# Matching a target band gap across crystals of three elements

The goal is a band gap of 2.205 eV, within 0.090 eV, among 11 crystals of three elements. We calculate candidates one by one with r2SCAN+D4 in VASP 6.6.1. All structures come from a prior relaxation with r2SCAN.

The following table gives the mean atomic mass, known in advance, for each candidate.

| candidate | mean atomic mass (u) |
|---|---|
| LaSO (Cmce) | 62.32 |
| SrSO3 (P2_1/m) | 33.54 |
| Zn7HgTe8 (Pm) | 104.94 |
| RbTl6Au4 (P-6m2) | 190.88 |
| Cd3TeSe2 (P6_3mc) | 103.80 |
| GaInO3 (P6_3/mmc) | 46.51 |
| Cu3AsS4 (P-43m) | 49.23 |
| In2Cu3Ag (Amm2) | 88.02 |
| GaIn5P6 (P3m1) | 69.14 |
| GaInS3 (P6_3/mmc) | 56.14 |
| ZnCd3S4 (Cm) | 66.36 |

The choice of candidates follows earlier results for crystals of three elements, in which those with a higher mean atomic mass mostly show a smaller band gap.

We begin with Zn7HgTe8 and obtain a band gap of 1.272 eV. The result is too low. Next comes GaIn5P6, whose mean atomic mass is lower at 69.14 u, and it yields 0.834 eV. The result for GaIn5P6 runs against the rule of thumb, so other factors besides the mean atomic mass play a part. We need a higher result, so we take SrSO3, with a lower mean atomic mass of 33.54 u. The calculation gives 4.983 eV. A straight line through the last two results puts the target at a mean atomic mass of about 57.38 u. Of the crystals left, GaInS3 comes nearest, with 56.14 u. It gives 0.336 eV. Fitting a straight line to the last two results gives about 47.05 u for the mean atomic mass. The closest candidate left is GaInO3 (46.51 u), which yields 2.167 eV. That makes this crystal the one we want, and we stop here.